The task is to locate the uniaxial strain along z at which Pt (fcc) reaches a pressure of 5.7 GPa, with a tolerance of 0.6 GPa. Calculations were done with PBE in the unnamed code. Only the following settings can be checked: -3, -2.5, -2, -1.5, -1, -0.5, +0.5, +1, +1.5, +2, +2.5 and +3 %.

First, at +3 %: -6.6 GPa.

Current result: too low. It is known that stretching a crystal lowers the pressure in it. That points to +2.5 %, which gives -5.6 GPa.

From the last two points, a linear estimate places the target at about -3.15 %. The run at -3 %, the closest setting, returns 8.2 GPa.

On a linear estimate the target lies at about -2.00 %. Running at the nearest available setting, -2 %, yields 5.3 GPa.

That is within tolerance of the target, so the search stops here.

All runs described above are listed below in the order they were made.

```
strain (%)  pressure (GPa)
3                     -6.6
2.5                   -5.6
-3                     8.2
-2                     5.3
```